### Finding the biaxial strain in the (110) plane that gives LiZnN (half-Heusler) a chosen band gap

Our task is to find the biaxial strain in the (110) plane that brings the band gap of LiZnN (half-Heusler) to 1.49 eV, within 0.01 eV. Each trial is a calculation with G0W0@PBE, run in VASP. These results rest on structures relaxed with PBEsol, which is another method than the one used here. Not every setting can be computed. The runs are limited to -0.8, 0, +0.8 and +1.6 %.

The search begins at +0.8 %, and this run gives 1.33 eV. The result is too low, but one point alone does not show the direction. A second run at +1.6 % gives 1.22 eV.

A straight line through the last two runs reaches the target at about −0.36 %. The nearest available setting is 0 %, which gives 1.43 eV. From the last two points, a straight line predicts the target at roughly −0.46 %. At −0.8 %, the nearest available setting, we get 1.49 eV. That is close enough to 1.49 eV, and we can stop here.

The runs described so far are gathered below. Each row is one run, listed in the order in which it was made.

```
strain (%)  band gap (eV)
0.8                  1.33
1.6                  1.22
0                    1.43
−0.8                 1.49
```